**Finding the share of Cu replaced by Ag for a target lattice parameter a in CuCl (zinc blende)**

This search concerns CuCl (zinc blende) and its lattice parameter a. The target is 5.41 Å, with a tolerance of 0.03 Å. The setting to vary is the share of Cu replaced by Ag, and the runs use PBE in VASP. The available settings are limited to 0, 25, 75 and 100 %.

The first setting tried is 25 %. The calculation gives 5.58 Å. The value so far is too high. The direction of change is not yet known. A run at 75 % is made to find it. It gives 5.89 Å.

That step led away from the target. The next setting, 0 %, lies on the other side. It yields 5.43 Å. That meets the target of 5.41 Å. No further runs are needed.